The target is a mean nearest-neighbour distance of 2.3497 Å for NiPtSiGe (Pm), within 0.0020 Å. The setting to vary is the pressure. Each run uses PBEsol in VASP. We can run the calculation at 0, 2.5, 5 and 7.5 GPa, and at no other setting.

A run at 0 GPa comes first. It returns 2.3549 Å. The value so far is too high. We know that pressure usually brings the atoms closer together. The next setting is therefore 2.5 GPa. It gives 2.3462 Å. The target 2.3497 Å lies between the results for 0 GPa and 2.5 GPa. No setting exists between these two. Neither result is within the tolerance. The best available is 2.5 GPa, giving 2.3462 Å. A line through both results meets the target at roughly 1.5 GPa.